At which share of S replaced by Se does the lattice parameter c of NiCuS2 (P3m1) reach 17.4828 Å, within 0.0600 Å? PBEsol calculations in the unnamed code answer this. The set of possible settings consists of 0, 16.7, 50, 83.3 and 100 % and nothing in between.

A first run at 0 % returns 16.3798 Å. Since the first run sits at the end of the range and falls short, the next step goes the only way left. We try 50 % and obtain 17.0448 Å. The linear estimate from the last two runs points to about 83 %. We run at 83.3 %, the closest available setting, and obtain 17.5047 Å. This matches the target 17.4828 Å within the tolerance, so no further run is needed. The search uses three runs.